### Selecting a crystal from crystals that contain germanium by its effective electron mass

The aim is to find which of 8 crystals that contain germanium has an effective electron mass of 0.159 mₑ, within 0.010 mₑ. The effective electron mass is calculated for one candidate at a time, with PBEsol in GPAW.

The table below lists the band gap for each candidate. The values come from earlier calculations.

```
candidate,structure,band gap (eV)
Na3AlGeSe,Ima2,0.382
Y2GeO5,C2/c,4.163
Si6GeSnO16,C2/m,3.419
ZrSi4GeN8,Pm,2.507
CsGeI3,R3m,0.384
SiGeSn2Se4S4,C2,1.563
Cs4GeSnBr12,R-3m,0.972
ZrGeO4,Pmma,2.360
```

For crystals that contain germanium, earlier results link band gap and effective electron mass. Those with a larger band gap mostly have a larger effective electron mass. This relation guides the choice. Beginning with ZrSi4GeN8, the calculated effective electron mass is 0.767 mₑ. Since the result is too high, CsGeI3 is chosen next for its smaller band gap of 0.384 eV. It yields 0.121 mₑ. Being below the target, this calls for a candidate with a larger band gap. Cs4GeSnBr12, at 0.972 eV, gives 0.365 mₑ. The search ended after three runs without a match. The results so far and the rule that guided the search place the wanted crystal at a band gap between 0.384 eV and 0.972 eV. None of the untried candidates has a band gap in that interval. The closest result was that of CsGeI3, at 0.121 mₑ.